We ask at which share of K replaced by Rb the mean nearest-neighbour distance of KBi2 (I4_1/amd) reaches 3.530 Å within 0.004 Å, and answer this with PBEsol calculations in Quantum ESPRESSO. We compute this quantity only at 0, 25, 50, 75 and 100 %.

At 0 %, the calculation yields 3.446 Å. The search starts at one end of the range, where the value turns out too low. The remaining settings all lie on one side, and the run with 50 % returns 3.485 Å. Moving further, to 100 %, gives 3.529 Å, as the previous step went the right way but stopped short of the target. This run satisfies the tolerance and completes the search.